## Finding the biaxial strain in the (0001) plane that gives ScGa2InO6 (R3) its target birefringence

We want the biaxial strain in the (0001) plane at which the birefringence of ScGa2InO6 (R3) comes to -0.080, give or take 0.002. Calculations with PBE in VASP 6.6.1 should tell us. Keep in mind that the calculations can only be done at 0, +0.8, +1.6 and +2.4 %.

We start at 0 % and get -0.068. Too high at the very first setting, which was already at the edge of the range. So the search can only continue on one side, and +1.6 % is the next stop. It returns -0.091. A linear estimate from the last two points puts the target near +0.83 %, so we run the closest setting, +0.8 %, and get -0.080. That result is within the tolerance, which wraps up the search after three runs.